I ask at which biaxial strain in the (0001) plane the density of ZnSe (wurtzite) reaches 5.22 g/cm³, within 0.01 g/cm³, and answer it with PBEsol calculations in GPAW 26.7.0. I can only run calculations at the following settings: 0, +1, +2 and +3 %.

At +1 % the result is 5.29 g/cm³. Because stretching a crystal usually lowers its density, a value that is too high tells me which side to search. I choose +2 % and obtain 5.22 g/cm³. The result falls inside the tolerance, and I stop the search at this point.